## Finding the pressure that gives MgTe (wurtzite) a chosen lattice parameter c

At which pressure does the lattice parameter c of MgTe (wurtzite) come to 7.3065 Å, within 0.0200 Å? We determine this with PBE in the unnamed code. Calculations are possible at 0, 1.5, 3 and 6 GPa and at no intermediate or further settings.

The search begins at 1.5 GPa, where the result is 7.3977 Å. So far the result is too high, and pressure usually shortens the lattice parameters. The search therefore continues with 3 GPa and obtains 7.3110 Å. The result meets the target within the tolerance, and the search stops after two runs.